# A screen of crystals that contain phosphorus for a desired band gap

Which of 10 crystals that contain phosphorus reaches a band gap of 1.28 eV, within 0.20 eV? To answer this, the band gap is calculated with PBEsol in CP2K, one candidate after another. The calculations start from crystal structures that had already been relaxed with r2SCAN.

The search can draw on the mean atomic mass, known for every candidate and set out in the table below.

```
candidate,structure,mean atomic mass (u)
ScPO4,I4_1/amd,23.3
Ga3AsP2,P-4m2,57.7
Nb6PC5,P-31m,54.0
AlGa2InP4,Cm,50.6
AlGa3As3P,Amm2,61.5
PtP2,C2/c,85.7
Ag3P,R-3m,88.6
CrPO4,Cmcm,24.5
Ba3BPO7,P6_3mc,47.1
Cs3KP2O6F2,Pmn2_1,45.3
```

For crystals that contain phosphorus, earlier results indicate that a higher mean atomic mass mostly comes with a smaller band gap. This relation is used to direct the search.

The first crystal calculated is Ag3P, which gives 0.96 eV.

The result is too low, so a candidate with a lower mean atomic mass is needed, and PtP2, at 85.7 u, gives 0.00 eV.

Against the rule of thumb, PtP2 takes the value further from the target, so the mean atomic mass evidently does not decide the outcome on its own. The search goes on from here. With the value too low, the next choice is AlGa3As3P, which has a lower mean atomic mass of 61.5 u and gives 0.80 eV.

A linear estimate from the two latest results gives a mean atomic mass of about 47.0 u for the target, and Ba3BPO7, which at 47.1 u comes nearest among the remaining crystals, gives 3.41 eV.

A straight line through the last two results puts the target at a mean atomic mass of about 58.9 u. Among the remaining candidates, Ga3AsP2 comes nearest, with 57.7 u, and it gives 1.16 eV.

The search therefore ends with this crystal, which matches the target of 1.28 eV after five runs.